Our task is to locate the biaxial strain in the (001) plane that brings the volume per atom of Si4GeSnC4 (Imm2) to 13.00 Å³, within 0.05 Å³, by means of PBEsol calculations in VASP. Only the settings -3, -1.5, 0, +1.5 and +3 % may be used for runs. Intermediate values are not accessible.

At −1.5 %, the initial run gives 12.79 Å³. Because stretching a crystal usually gives it more volume, a result that is too low tells us on which side of the current setting to look. The next run uses 0 % and yields 13.03 Å³. The result is within the tolerance, so the target of 13.00 Å³ is met and no further runs are needed. By interpolation between the runs, a value of precisely 13.00 Å³ would be expected at about −0.19 %.